At which strain along [11-20] under uniaxial stress does the minimum direct gap of GaIn3Se4 (P3m1) come to 1.064 eV, within 0.010 eV? This was determined from HSE06@PBE calculations performed in GPAW 26.7.0. The geometries were taken from earlier relaxations performed with PBE+D3(BJ). Runs are available at -2, -1, 0, +1 and +2 % and at no other settings.

The search started at 0 %, where the value obtained was 0.987 eV. The value is too low, and one point alone does not indicate the direction of the trend. A second run at -1 % gave 1.060 eV. With this value inside the tolerance, the search was concluded.